The question here is which biaxial strain in the (001) plane sets the in-plane stress of MgHgS2 (P-4m2) to −0.34 GPa, within 0.07 GPa, and we answer it with PBE+D3 calculations in SIESTA. The available settings are -2, -1, +1 and +2 %, and no others.

The search begins at +2 %, where the result is 0.68 GPa.

The value so far is too high. Since more stretching needs more tensile stress, the next run moves to −1 %, which gives −0.38 GPa.

With this value inside the tolerance, no further run is needed.

The runs, interpolated, give about −0.89 % for exactly −0.34 GPa.